Selecting a crystal by band gap among crystals that contain oxygen

This search looks among 13 crystals that contain oxygen for a band gap of 3.4 eV, within 0.1 eV, calculating one candidate at a time with MVS in VASP 6.6.1. The crystal structures had been relaxed with HSE06 before these calculations.

Each candidate's mean atomic mass is known beforehand and shown in the table below.

```
candidate    structure  mean atomic mass (u)
RuPb2BiO6        Fm-3m                 82.04
RbNbO3             R3m                 45.27
LuBiO4          I4_1/a                 74.66
MgVSbO6             Cm                 32.56
LuVO4           I4_1/a                 48.32
Ba2RuBiO6        Fm-3m                 68.07
SrCaO2           P-3m1                 39.92
Ag2HgSiTe3O         Cm                105.40
MgNbVO6             Cm                 29.35
Ca2RuBiO6        Fm-3m                 48.62
RbK2Nb3O9         P3m1                 39.09
Lu2VBiO8           I-4                 61.49
MgVPO6              Cm                 22.47
```

Among crystals that contain oxygen, a higher mean atomic mass has mostly gone with a smaller band gap in earlier results. The search uses this as a guide.

For the first candidate, LuBiO4, the result is 1.8 eV. Too low. Next comes RbNbO3, whose mean atomic mass is lower at 45.27 u, and it gives 3.4 eV. The search is complete, since this crystal's result is within the tolerance.